The aim of this numerical experiment is to find, among 12 crystals that contain antimony, one whose bulk modulus is 57.4 GPa within 1.0 GPa. The bulk modulus is calculated with PBE+D3(BJ) in SIESTA, one candidate at a time. The following table lists the volume per atom of each candidate, as known from earlier calculations.

```
candidate      structure  volume per atom (Å³)
Al2SbAs            P-4m2                26.177
GaIn4Sb3P2           R3m                30.196
Ga2SbAs            P-4m2                26.237
Al4Sb3As           P-43m                27.793
BiSbI6                R3                40.820
Al2SbAs             P3m1                26.247
InSb         zinc blende                35.526
In4SbAsP2          P-42m                29.055
Al4SbAs3           P-43m                24.637
Ba2InSbO6         P4/mmm                15.013
InBSbP               R3m                21.965
AlGa3In2Sb6         P3m1                31.408
```

For crystals that contain antimony, earlier results indicate that a larger volume per atom mostly comes with a lower bulk modulus, so the next candidate is picked accordingly. We begin with Al4SbAs3, and the calculation gives 68.0 GPa. Because the last result is too high, we move to Al4Sb3As, whose volume per atom of 27.793 Å³ is larger. The calculation yields 57.7 GPa. This crystal thus meets the target within the tolerance, which concludes the search after two runs.